### Finding the share of In replaced by Al that gives GaIn2As3 (Cm) a chosen density

At what share of In replaced by Al does the density of GaIn2As3 (Cm) reach 4.919 g/cm³, within 0.100 g/cm³? We answer this with calculations using PET-OMat-S in UPET 0.3.1. Only the following settings are available for runs: 0, 12.5, 62.5, 75 and 100 %.

Starting at 75 %, we find 4.424 g/cm³. The first value lies below the target. To learn which way to move, we add a run at 62.5 %, giving 4.582 g/cm³.

The linear estimate from the last two runs is about 36 %. The nearest setting we can use is 12.5 %, and it yields 5.126 g/cm³. The available settings 12.5 % and 62.5 % are neighbours, and the target of 4.919 g/cm³ lies between their results, yet neither result is within the tolerance. The closest of the two is 12.5 %, with 5.126 g/cm³. A straight line between the two results reaches the target at about 32 %.